Matching a required work function within a set of films with (010) faces that contain germanium

Which of 14 films with (010) faces that contain germanium reaches a work function of 4.55 eV within 0.04 eV? I address this with PBEsol calculations in the unnamed code, one candidate after another. From earlier calculations, I have the following values of mean nearest-neighbour distance for the candidates.

| candidate | crystal structure | film | mean nearest-neighbour distance (Å) |
|---|---|---|---|
| W2MoSi5Ge(010) | Cm | 4.5 Å | 2.505 |
| BaSrRh4Ge4(010) | C2/m | 8.4 Å | 2.554 |
| Th3LuSi2Ge2(010) | – | 12 Å, Lu at the surface | 2.829 |
| HfTiSiGe(010) | Pm | 12.9 Å | 2.537 |
| W3Si5Ge(010) | Fmm2 | 6.8 Å | 2.522 |
| CoNiSiGe(010) | Pmc2_1 | 5.8 Å | 2.230 |
| W3Si4Ge2(010) | C2/m | 9.2 Å | 2.545 |
| Si3GeC(010) | Cm | 5.3 Å | 2.026 |
| CoGe(010) | C2/m | 9.3 Å | 2.338 |
| CoPtGe2(010) | – | 7 Å, Co at the surface | 2.311 |
| Ni2SiGe(010) | Pmc2_1 | 16.9 Å | 2.282 |
| PtIrSiGe(010) | Pmc2_1 | 6.1 Å | 2.361 |
| Ti4PtSi2Ge(010) | – | 7 Å, Pt at the surface | 2.554 |
| LaPt2SiGe(010) | Pmm2 | 6.5 Å | 2.574 |

In earlier results for films with (010) faces that contain germanium, candidates with a larger mean nearest-neighbour distance mostly showed a smaller work function. I choose the next candidate accordingly.

The first candidate is LaPt2SiGe(010), for which I obtain 4.07 eV.

Since the value is too low, the next candidate should have a smaller mean nearest-neighbour distance. I take CoGe(010) (2.338 Å), which yields 4.91 eV.

Following a straight line through the last two results, the target should lie near a mean nearest-neighbour distance of 2.439 Å. The closest remaining candidate, W2MoSi5Ge(010) at 2.505 Å, gives 4.56 eV.

The value agrees with 4.55 eV within the tolerance, so this crystal is the answer to the search.